# Exercise: searching crystals that contain boron for a wanted Debye temperature

Which crystal has a Debye temperature of 438 K, within 20 K? There are 14 crystals that contain boron to choose from. We calculate the Debye temperature for one at a time, with PBEsol in the unnamed code.

From earlier calculations, each candidate has a known volume per atom. The table gives them.

| candidate | volume per atom (Å³) |
|---|---|
| Ti4BN3 (Pm-3m) | 9.66 |
| YHf2B6 (R-3m) | 10.36 |
| CrB2 (P6_3/mmc) | 7.67 |
| Mg2Ni3B (R-3m) | 11.43 |
| Sr3BPO3 (P6_3/mmc) | 18.63 |
| Y2HfB6 (R-3m) | 11.07 |
| BPO4 (I-4) | 10.65 |
| ZrVB2 (P4/mmm) | 11.93 |
| PdW2B2 (Immm) | 11.18 |
| SrB2C2 (I4/mcm) | 11.60 |
| AgBS2 (I-42d) | 15.68 |
| In2BSb3 (Imm2) | 28.05 |
| GaB5P6 (P31m) | 12.74 |
| In5BN6 (P31m) | 13.35 |

Among crystals that contain boron, a larger volume per atom mostly goes with a lower Debye temperature. This is known from earlier results, and it guides our choice.

The search begins with In2BSb3, which gives 238 K. The value falls short of the target. Next is Sr3BPO3, with a smaller volume per atom, namely 18.63 Å³. The calculation gives 398 K. By a linear estimate, the target needs a volume per atom of about 16.27 Å³. The nearest crystal left is AgBS2, with 15.68 Å³. Its value is 304 K. The value for AgBS2 went away from the target. The volume per atom is clearly not the only factor. The search continues. We are too low. A crystal with a smaller volume per atom should help. GaB5P6 has 12.74 Å³ and gives 869 K. Fit a straight line to the last two results. The target then lies at a volume per atom of roughly 14.98 Å³. So we take In5BN6, whose volume per atom is 13.35 Å³. It gives 443 K. The search ends here, since this crystal is the one we looked for.